Out of 11 crystals of space group Fm-3m that contain sulfur, which one has a lattice parameter a of 8.94 Å within 0.08 Å? Candidates are calculated one at a time with PBEsol in Quantum ESPRESSO to answer this.

Below are the candidates together with their mean atomic mass, which is known already.

\begin{tabular}{lr}
\hline
candidate & mean atomic mass (u) \\
\hline
Ba2MgSO6 & 42.70 \\
Cs2SBrF6 & 49.18 \\
Ba2MgWS6 & 67.52 \\
Ca2MgSO6 & 23.25 \\
LaNi2PbS6 & 65.59 \\
ScPb2PS6 & 68.27 \\
NaSr2OsS6 & 58.08 \\
YPb2PS6 & 72.66 \\
LaYTi2S6 & 51.59 \\
Sr2MgSO6 & 32.76 \\
CaLaNi2S6 & 48.87 \\
\hline
\end{tabular}

Among crystals of space group Fm-3m that contain sulfur, earlier results indicate that a higher mean atomic mass usually goes with a larger lattice parameter a. That trend is used to guide the search.

For the first candidate, Ba2MgWS6, the calculated lattice parameter a is 9.66 Å. The result is too high, so a crystal whose mean atomic mass is lower comes next. That is LaYTi2S6 (51.59 u), which gives 9.26 Å. A straight line through the last two results puts the target at a mean atomic mass of about 38.85 u. Of the remaining candidates, Ba2MgSO6 comes closest at 42.70 u, and it gives 7.80 Å. Following a linear estimate based on the last two results, a mean atomic mass near 49.64 u should hit the target. Among the candidates left, Cs2SBrF6 (49.18 u) is nearest and gives 9.47 Å. From a straight line through the last two points, the target should lie at a mean atomic mass of around 47.12 u. CaLaNi2S6, at 48.87 u, is the closest of those left and gives 8.95 Å. Since this meets the target value 8.94 Å, the search is finished.